For In2Cu2Se3S (C2), the task is to locate the share of Se replaced by Te that gives a mean nearest-neighbour distance of 2.466 Å, with a tolerance of 0.004 Å. The runs are done with PBE in GPAW. It is worth keeping in mind that the runs are limited to a fixed set of settings, namely 0, 33.3, 66.7 and 100 %.

The search begins at 100 %, where the value is 2.493 Å. Since the first run, made at the end of the range, gave a value that was too high, every setting that could lower it lies on the same side. We take 66.7 % next and find 2.468 Å. Since this lies within the tolerance, no further runs are needed. In total the search took two runs.